The task is to find the share of K replaced by Na at which K2BaSnO4 (C2/m) has a lattice parameter a of 3.4503 Å, within 0.0060 Å. The calculations are carried out with MACE-MPA-0 in MACE. The set of available settings is limited to 0, 25, 50, 75 and 100 %.

The first calculation is made at 0 % and gives 3.5257 Å. At the extreme setting the value is too high. With no setting further out to try, the search has to continue on the opposite side, and 25 % is the next candidate. Its result is 3.5046 Å.

From a straight line through the two most recent points, the target lies near 89 %. At 100 %, the nearest available setting, the result is 3.4029 Å. A linear estimate from the last two runs puts the target at about 65 %. The nearest setting we can use is 75 %, giving 3.4516 Å. As this falls within the tolerance, we stop the search, having made four runs in total.